Picking one of the cadmium-doped crystals that contain arsenic by its change in volume per atom

Out of 14 cadmium-doped crystals that contain arsenic, I wanted one whose change in volume per atom came to −0.28 % within 0.07 %. I ran PBE calculations in GPAW 26.7.0, one candidate after another.

The distance to the site's neighbours of each candidate was already known from earlier calculations:

```
candidate,crystal structure,defect,mean distance to neighbours (Å)
AlGaSbAs,P3m1,"Cd-doped, cell of 36 atoms",2.723
Ga2In2SbAs3,Pm,"Cd-doped, cell of 32 atoms",2.691
Al3As2P,Imm2,"Cd-doped, cell of 30 atoms",2.596
Ga2SbAs,P3m1,"Cd-doped, cell of 36 atoms",2.695
Al3Ga2SbAs4,R3m,"Cd-doped, cell of 30 atoms",2.630
GaInAs2,P-4m2,"Cd-doped, cell of 32 atoms",2.647
In6Sb2As3P,P3m1,"Cd-doped, cell of 36 atoms",2.724
AlGa3InAs5,R3m,"Cd-doped, cell of 30 atoms",2.625
Ti2GaAs3,P-6m2,"Cd-doped, cell of 24 atoms",2.914
Al7As6P,Imm2,"Cd-doped, cell of 28 atoms",2.593
CaGa2As2,R-3m,"Cd-doped, cell of 35 atoms",2.658
Al2Ga3InAs6,P3m1,"Cd-doped, cell of 48 atoms",2.615
ZnSnAsP,Pmm2,"Cd-doped, cell of 32 atoms",2.592
GaIn2As3,P3m1,"Cd-doped, cell of 24 atoms",2.639
```

I relied on a trend seen in earlier results for cadmium-doped crystals that contain arsenic: a larger distance to the site's neighbours mostly came with a smaller change in volume per atom. The first candidate was Cd-doped CaGa2As2, and its change in volume per atom came out as 0.83 %. That was too high, so I took a crystal with a larger distance to the site's neighbours next: Cd-doped In6Sb2As3P, with a distance to the site's neighbours of 2.724 Å. It gave −0.43 %. From a linear estimate based on the last two results, the target corresponded to a distance to the site's neighbours of roughly 2.716 Å. The closest remaining candidate was Cd-doped AlGaSbAs, at 2.723 Å, which gave 0.64 %. After three runs, I stopped the search with nothing found. The target was −0.28 %. The results and the search rule put the wanted distance to the site's neighbours between 2.723 Å and 2.724 Å, and no candidate left untried had a distance to the site's neighbours there. The nearest we got was Cd-doped In6Sb2As3P, with −0.43 %.